This search looked for the share of N replaced by O that brought the maximum gap near the Fermi level of GaAlN2 (P-4m2) to 1.72 eV, within 0.06 eV, using vdW-DF-C09 calculations in SIESTA. Before these calculations, all structures were relaxed with PBEsol. No runs were possible at settings other than 0, 6.25, 12.5 and 25 %.

The search began at 6.25 %, which gave 2.50 eV.

The value exceeded the target, and one run alone gave no direction. A run at 25 % followed and gave 1.68 eV. This met the target within the tolerance. In all, two runs were made.